The search is for a crystal among 14 crystals of two elements whose Debye temperature is 205.92 K within 20.00 K. Calculations with PBEsol in VASP are done for one candidate at a time.

Values of mean nearest-neighbour distance known from earlier calculations are listed below for each candidate:

```
candidate    structure  mean nearest-neighbour distance (Å)
NbPd3           I4/mmm                               2.7412
Al2Ru             Fddd                               2.5666
LiZn             Fd-3m                               2.6237
AgBr          wurtzite                               2.6548
CaPd5           P6/mmm                               2.7083
Al3Ag       Cu3Au type                               2.8525
AlAg         NiAs type                               2.7698
LaPd              Cmcm                               3.0036
CrW3             Fm-3m                               2.6716
AlN          rock salt                               2.0224
Pt3Pb       Cu3Au type                               2.8766
AlRu         CsCl type                               2.5774
SrRh2      cubic Laves                               2.8515
PtIr            P4/mmm                               2.7357
```

Previous results on crystals of two elements were used as a guide. For these, a larger mean nearest-neighbour distance has mostly been accompanied by a lower Debye temperature. The first candidate is Al2Ru, for which a Debye temperature of 578.48 K is obtained. The value is too high. A candidate with a larger mean nearest-neighbour distance, Pt3Pb at 2.8766 Å, was calculated next and yields 213.37 K. This crystal meets the tolerance and is the one that was looked for.